# Finding the pressure at which RbPbI2Br (Pmmm) reaches a target mean nearest-neighbour distance

We look for the pressure that brings the mean nearest-neighbour distance of RbPbI2Br (Pmmm) to 3.0730 Å (tolerance 0.0200 Å), calculating with PBEsol in VASP. Keep in mind that runs are restricted to 0, 2, 4 and 8 GPa.

A first run at 2 GPa comes out at 3.1737 Å.

So far the result is too high. We know that pressure usually brings the atoms closer together. That points to 8 GPa, which gives 3.0346 Å.

Now the target is bracketed by 2 GPa and 8 GPa. A run at 4 GPa gives 3.1152 Å.

Between 4 GPa and 8 GPa there are no other settings, and the target of 3.0730 Å lies between their results. Neither result is within the tolerance, so no setting fits. The best we have is 8 GPa, giving 3.0346 Å. A linear estimate places the target near 6.1 GPa.

The table below lists every run so far, earliest first.

\begin{tabular}{lr}
\hline
pressure (GPa) & mean nearest-neighbour distance (Å) \\
\hline
2 & 3.1737 \\
8 & 3.0346 \\
4 & 3.1152 \\
\hline
\end{tabular}